### Searching crystals that contain arsenic for a given effective hole mass

Which of these 11 crystals that contain arsenic has an effective hole mass of 0.352 mₑ, within 0.006 mₑ? We'll check them one by one, using LAK in VASP. The geometries here were relaxed with r2SCAN first. These calculations used them as they were. First, the minimum direct gap of each candidate. These come from earlier calculations.

| candidate | minimum direct gap (eV) |
|---|---|
| Al5InSb4As2 (P3m1) | 0.97 |
| Al6AsP5 (Cm) | 2.50 |
| Al2AsP (Cm) | 2.52 |
| Al4Sb3As (Amm2) | 1.10 |
| Al3SbAs2 (Cm) | 1.52 |
| Ga8As5P3 (P2) | 1.95 |
| In8As5P3 (P2) | 0.90 |
| Al3Ga2As4P (Imm2) | 2.03 |
| B5Sb3As2 (Imm2) | 1.20 |
| Al5As4P (Imm2) | 2.14 |
| Al3In2As3P2 (R3m) | 1.89 |

Here is a useful trend. Among crystals that contain arsenic, when the minimum direct gap is larger, the effective hole mass is mostly larger too. Earlier results show this. We follow it.

Let's begin with Al6AsP5. We get 0.372 mₑ. That's above the target. We go for a smaller minimum direct gap: Al5As4P, with 2.14 eV. Result: 0.352 mₑ. So the answer is Al5As4P, with 0.352 mₑ. We needed two runs to get there.